# Picking out one of the crystals that contain aluminium by its band gap

Using WC in Quantum ESPRESSO 7.5, we calculate the band gap of 10 crystals that contain aluminium one at a time until one reaches 2.97 eV, within 0.10 eV. PBEsol supplies the relaxed structures on which these calculations rest.

For each candidate, the table gives the known mean atomic mass.

```
candidate      structure  mean atomic mass (u)
AlCuTe2            I-42d                 86.43
Cr2AlB2             Cmmm                 30.52
MnAl              P4/mmm                 40.96
ScAlIn2N4             Pm                 44.70
NbAlO4              P2_1                 30.65
Al8CoNiRh2Ru4       Cmmm                 58.97
ScAl2GaN4          P-42m                 28.08
Al3In2As3P2          R3m                 59.73
CaLiAlF6           P-31c                 20.89
Al3InP4            P-43m                 39.96
```

Among crystals that contain aluminium, a higher mean atomic mass mostly goes with a smaller band gap, according to earlier results. This guides our next pick. We begin the search with MnAl and obtain 0.00 eV. The value is too low. Next comes CaLiAlF6, whose mean atomic mass of 20.89 u is lower, and it gives 7.81 eV. Linear estimate: a mean atomic mass of about 33.33 u. Among the remaining crystals, NbAlO4 (30.65 u) comes nearest, and its result is 2.56 eV. A linear estimate from the last two results points to a mean atomic mass of about 29.89 u. We take Cr2AlB2, at 30.52 u the closest remaining candidate, and obtain 0.00 eV. The result for Cr2AlB2 moves away from the target, against the rule of thumb, so the mean atomic mass does not decide everything. We need a higher value, so we choose ScAl2GaN4, with a lower mean atomic mass of 28.08 u. Its result is 2.91 eV. That value matches the target, 2.97 eV, and the search ends after five runs.